Locating the biaxial strain in the (001) plane at which Fe3Ni2 (P4/mmm) attains a given volume per atom

We sought the biaxial strain in the (001) plane at which the volume per atom of Fe3Ni2 (P4/mmm) reaches 11.653 Å³ to within 0.030 Å³, using PBE calculations in VASP. Runs are available at -2.4, -1.2, 0, +1.2 and +2.4 % and at no other settings.

At -2.4 %, the initial run gave a value of 11.102 Å³.

The current result was too low, and given that stretching a crystal usually gives it more volume, the appropriate next setting was -1.2 %. This run returned 11.254 Å³.

From a linear estimate through the last two runs, the target should be reached at roughly +2.0 %. At +2.4 %, the closest accessible setting, the value was 11.648 Å³.

With this value inside the tolerance, the search was concluded.